To find where the change in volume per atom of ScP (rock salt) comes to -9.388 %, within 0.400 %, we vary the pressure and calculate each setting with PBE in VASP. Only the settings 4, 8, 12 and 16 GPa are available for calculation.

Starting at 8 GPa, we get -6.910 %. This exceeds the target. A second setting, 16 GPa, tells us more: it gives -12.083 %. A linear estimate from the last two results points to about 11.8 GPa. We run the closest setting, 12 GPa, and get -9.658 %. This result lies close enough to the target of -9.388 %, and the search ends after three runs.